# W3Si4Ge2 (I4/mmm): volume per atom against biaxial strain in the (001) plane

Task: find the biaxial strain in the (001) plane at which W3Si4Ge2 (I4/mmm) has a volume per atom of 14.38 Å³, within 0.03 Å³. The runs use PET-OMAD-S in UPET 0.3.1. The choice of setting is limited to 0, +0.75, +1.5 and +2.25 %.

Start at 0 %. The result is 13.88 Å³.

The current value is too low. Physics tells us that stretching a crystal usually gives it more volume. This points to +0.75 %, which gives 14.05 Å³.

The last two runs give a straight line. It reaches the target at about +2.21 %. We run at +2.25 %, the nearest setting, and get 14.39 Å³.

This is within the tolerance. The search ends.